Search over biaxial strain in the (0001) plane for a target band gap in Ag3AsO3 (R3c)

For Ag3AsO3 (R3c), we look for the biaxial strain in the (0001) plane that gives a band gap of 1.894 eV within 0.004 eV, using PBEsol calculations in Quantum ESPRESSO. The setup permits runs at -0.75, 0, +0.75 and +1.5 %. No intermediate or further settings enter the calculation.

Starting at 0 %, we find 1.871 eV. Too low. A single run gives no direction, so we add a run at +1.5 %, which yields 1.923 eV. From a linear estimate through the last two points, the target lies at about +0.66 %. At the nearest setting, +0.75 %, we find 1.896 eV. The value falls within the tolerance. We stop the search.